The goal is an ionisation energy of 5.94 eV, within 0.06 eV, among 15 films that contain mercury. We calculate candidates one by one with PBEsol in Quantum ESPRESSO. The table below lists the mean nearest-neighbour distance of each candidate from earlier calculations.

```
candidate	crystal structure	film	mean nearest-neighbour distance (Å)
CdHg4Te5(11-20)	R3m	6.9 Å	2.779
Hg2TeSe(110)	Pmc2_1	7.7 Å	2.640
Cd2HgF6(100)	Immm	7.7 Å	2.295
Cd3HgTe4(010)	Cm	9.2 Å	2.768
HgTe(110)	zinc blende	6.9 Å	2.773
ZnCdHgSe3(11-20)	P3m1	10.5 Å	2.513
Cd2Hg2Te3Se(11-20)	P3m1	4.5 Å	2.674
Hg3SeS2(100)	I-4m2	6.3 Å	2.518
ScGaHgO4(11-20)	R3m	6.7 Å	1.964
HgCdTe2(100)	Pmn2_1	4.6 Å	2.737
Zn4HgS5(11-20)	R3m	7.7 Å	2.291
HgSe(110)	–	9 Å, Se at the surface	2.589
Cd2HgTe2Se(11-20)	P3m1	4.5 Å	2.662
ZnHg4Se5(11-20)	R3m	8.5 Å	2.537
Zn3CdHgSe5(100)	Imm2	6.2 Å	2.458
```

The choice of candidates follows earlier results for films that contain mercury, in which those with a larger mean nearest-neighbour distance mostly show a lower ionisation energy.

For Cd2Hg2Te3Se(11-20), the first candidate, we get 5.39 eV.

Since the value is too low, we try Zn3CdHgSe5(100), which has a smaller mean nearest-neighbour distance (2.458 Å). It gives 5.33 eV.

Zn3CdHgSe5(100) moves the result away from the target, which shows the limits of the mean nearest-neighbour distance as a guide. Since the value is too low, we try Zn4HgS5(11-20), which has a smaller mean nearest-neighbour distance (2.291 Å). It gives 5.96 eV.

This is the crystal we look for, and no further candidates are needed.